At which biaxial strain in the (001) plane does the density of Ni2Cu3AgSn2 (Pm) come to 9.76 g/cm³, within 0.01 g/cm³? We settle this by calculations with PBEsol in the unnamed code. Calculations are available only at the following settings: -1, 0, +1 and +2 %.

Starting at 0 %, the result is 9.68 g/cm³. The value so far is too low. Since stretching a crystal usually lowers its density, the next setting to try is −1 %, which gives 9.76 g/cm³. The result lies within the tolerance of the target value, so no further runs are needed.